At what pressure does AlIn2Sb2P (C2/m) reach a mean nearest-neighbour distance of 2.6142 Å, to within 0.0010 Å? Calculations with PET-MAD-S 1.6 in UPET can settle this. The choice is limited to 0, 2, 4 and 6 GPa, so any answer has to be one of those.

At 6 GPa the result is 2.6034 Å. The value so far is too low. Since pressure usually brings the atoms closer together, the next setting to try is 2 GPa, and that gives 2.6192 Å. The linear estimate through the last two runs is about 3.3 GPa. Running the nearest setting, 4 GPa, gives 2.6147 Å. That meets the target within the tolerance, and the search ends here.